The question is at which biaxial strain in its plane the minimum direct gap of Bi2BrClO2 (single layer) comes to 3.40 eV, within 0.02 eV. The runs use r2SCAN in VASP. Calculations can be done at -2, -1, 0, +1 and +2 % and at no other setting.

First run at +2 %. Result: 3.29 eV. The value from the first run is too low. That run used an extreme setting, so only one direction is left. We take +1 % next. The result is 3.41 eV. This is within the tolerance. The search ends. Interpolating between runs, the setting for exactly 3.40 eV is about +1.08 %.